Using HSE06 in the unnamed plane-wave code, we search for the share of Ge replaced by Si at which the gap between filled and empty levels of In2Ge2O7 (C2/m) comes to 4.018 eV, allowing a deviation of 0.009 eV. Our calculations admit no settings other than 0, 10, 16.67 and 25 %.

We begin at 25 % and obtain 4.065 eV. An extreme setting starts the search, and its result exceeds the target. This leaves candidates on one side only. Among them, 16.67 % comes next and gives 4.019 eV. Here the result reaches the target of 4.018 eV within the tolerance, and the search ends.